For TaC (rock salt), we seek the strain along [111] under uniaxial stress that brings the uniaxial stress to −9.21 GPa, allowing a deviation of 0.90 GPa. The values come from CP2K 2026.2 calculations with PBE. Calculations are available at -2, -1, +1 and +2 % and at no other settings.

The first run, at +1 %, gives 4.27 GPa. So far the result is too high. It is known that more stretching needs more tensile stress, and this points the search toward −1 %. The value there is −4.32 GPa. A linear estimate from the last two results puts the target near −2.1 %. The closest setting that can be used is −2 %, where the result is −8.95 GPa. With this result inside the tolerance, the search stops here, having taken three runs.